## Screening crystals of space group P4_2/mnm for a target elastic constant C44

This workflow searches 9 crystals of space group P4_2/mnm for an elastic constant C44 of 153.92 GPa, accepting results within 5.00 GPa. Each candidate is calculated in turn with PET-MAD-S 1.6 in UPET. Each candidate's mean nearest-neighbour distance has already been calculated. The values are summarised in the table below.

```
candidate,mean nearest-neighbour distance (Å)
ZnO,1.94
ZrO2,2.11
MgO,1.95
Zn2C,2.03
SiO2,1.76
HfO2,2.08
TiO2,1.95
CdO,2.16
GeO2,1.88
```

For crystals of space group P4_2/mnm, earlier calculations indicate that a lower elastic constant C44 mostly accompanies a larger mean nearest-neighbour distance. The candidates are ranked accordingly.

We begin with Zn2C, which gives 87.66 GPa.

Too low. The next choice is MgO, whose mean nearest-neighbour distance of 1.95 Å is smaller, and it yields 46.46 GPa.

The result for MgO moved away from the target, contrary to the rule of thumb, so the mean nearest-neighbour distance does not determine the outcome on its own. The search continues. As the value falls short of the target, a crystal with a smaller mean nearest-neighbour distance is chosen next. This is SiO2, at 1.76 Å, and the result is 256.06 GPa.

A straight line through the last two results puts the target at a mean nearest-neighbour distance of about 1.85 Å. Of the remaining candidates, GeO2 comes closest (1.88 Å), and it gives 154.99 GPa.

The value is close enough to 153.92 GPa, so this is the crystal required.